### Identifying a crystal with a specified density of states near the Fermi level among crystals of space group Pmc2_1 that contain silicon

Among 11 crystals of space group Pmc2_1 that contain silicon, we searched for one with a density of states near the Fermi level of 0.313 states/eV per atom to within 0.003 states/eV per atom. Each candidate was calculated in turn with PBEsol as implemented in GPAW 26.7.0. The calculations used structures that had previously been relaxed with PBE.

The table below gives the known mean atomic mass for each candidate.

```
candidate  mean atomic mass (u)
NiPdSi2                   55.32
ZrHfSi2                   81.47
CoPtSiGe                  88.68
NiPtSiGe                  88.62
HfTiSi2                   70.63
CoPtSi2                   77.55
CoNiSi2                   43.45
CoPdSi2                   55.38
PdPtSiGe                 100.55
PdPtSi2                   89.42
Ni2SiGe                   54.53
```

The search is guided by a trend seen in earlier results for crystals of space group Pmc2_1 that contain silicon. In these, a higher mean atomic mass is mostly accompanied by a lower density of states near the Fermi level.

The first candidate was NiPdSi2, with a density of states near the Fermi level of 0.260 states/eV per atom. The last result fell short of the target. We therefore moved to a lower mean atomic mass and calculated CoNiSi2 (43.45 u), obtaining 0.336 states/eV per atom. To lower the result, the next candidate needed a higher mean atomic mass. Ni2SiGe, with 54.53 u, gave 0.274 states/eV per atom. The search ended without a match. Given the results so far and the rule that guided the search, the wanted crystal should have a mean atomic mass between 43.45 u and 54.53 u. None of the untried candidates falls within this interval. The closest result was that of CoNiSi2, at 0.336 states/eV per atom.